## Selecting from crystals of space group P-3m1 by density

We have 14 crystals of space group P-3m1 and want one with a density of 6.84 g/cm³, within 0.30 g/cm³. The density is calculated for one candidate at a time, with LDA using GPAW 26.7.0. The mean atomic mass is already known for every candidate and is listed in the table below.

| candidate | mean atomic mass (u) |
|---|---|
| Sc2GaN3 | 33.6 |
| GeSn | 95.7 |
| Zr2TaC3 | 66.6 |
| Mg4ZnCdO6 | 30.9 |
| Cs2ZrF6 | 52.3 |
| TaAl5Si2C4 | 35.0 |
| MgPb2Se3 | 112.6 |
| Ba2SnS3 | 81.6 |
| Hf5TaSi2C4 | 98.1 |
| Sc2AlN3 | 26.5 |
| Sc2InN3 | 41.1 |
| ZrTi2Os3 | 126.3 |
| Ca3Cd2Hg | 90.9 |
| Si3Sn | 50.7 |

For crystals of space group P-3m1, a higher mean atomic mass has mostly gone together with a higher density in earlier results. We use this to decide which candidate to try. The first candidate is Hf5TaSi2C4, with a density of 11.91 g/cm³. This is too high, so a crystal with a lower mean atomic mass comes next: TaAl5Si2C4, with 35.0 u. It gives 4.92 g/cm³. Joining the last two results with a straight line points to a mean atomic mass near 52.3 u. The closest remaining candidate is Cs2ZrF6, at 52.3 u, which yields 4.95 g/cm³. That is too low, so the next candidate should have a higher mean atomic mass: Zr2TaC3, at 66.6 u. It gives 9.37 g/cm³. After four runs, it is worth taking stock. The rule behind the search, together with the values computed so far, places the wanted mean atomic mass between 52.3 u and 66.6 u. None of the candidates left to try has a value in that interval, so the search stops at this point. Of the crystals computed, Cs2ZrF6 came closest, at 4.95 g/cm³.